Here we search among 12 crystals that contain tellurium for one with a density of 5.02 g/cm³, within 0.10 g/cm³. Each candidate is calculated in turn with PET-MAD-S 1.6 in UPET.

The table below lists the known mean atomic mass of each candidate.

| candidate | structure | mean atomic mass (u) |
|---|---|---|
| Mg2Zn3CdTe6 | P3m1 | 94 |
| ZnBeTeSe | P3m1 | 70 |
| Cd4Te2SeS | Pm | 102 |
| Ag3TeC3S2N3 | Cm | 49 |
| Cd3Hg3TeSe2S3 | P31m | 110 |
| Mg4PTe2Br | Pmm2 | 58 |
| Ge3Sn2Te5 | C2/m | 109 |
| Zn3Te2S | C222 | 81 |
| Cd3Hg2Te5 | I-4m2 | 138 |
| In4TeS3 | P2_1 | 85 |
| Hg2TeSe | R3m | 152 |
| Mg6TeSeS4 | P3 | 40 |

Among crystals that contain tellurium, a higher mean atomic mass has mostly gone together with a higher density in earlier results. This helps us decide which candidate to try. Zn3Te2S goes first, with a density of 5.29 g/cm³. Too high, so we move to a lower mean atomic mass and try Mg4PTe2Br (58 u). Its result is 3.12 g/cm³. Too low, so we move to a higher mean atomic mass and try ZnBeTeSe (70 u). Its result is 5.10 g/cm³. Its value matches the target of 5.02 g/cm³ within the tolerance, so this is the crystal the search was meant to find.